This problem asks for the pressure that brings the lattice parameter a of TiCu (P4/nmm) to 3.053 Å, within 0.004 Å. Each run is a PBEsol calculation in Quantum ESPRESSO. The settings for which runs can be made are limited to 0, 3, 6 and 12 GPa. Values between or beyond these cannot be calculated.

A first run is made at 0 GPa. It gives 3.076 Å. The result so far is too high, and since pressure usually shortens the lattice parameters, the setting 6 GPa is the appropriate next step. It gives 3.038 Å. A straight line through the last two runs reaches the target at about 3.6 GPa. The nearest available setting is 3 GPa, which gives 3.055 Å. This lies within the tolerance of the target value, and no further runs are needed.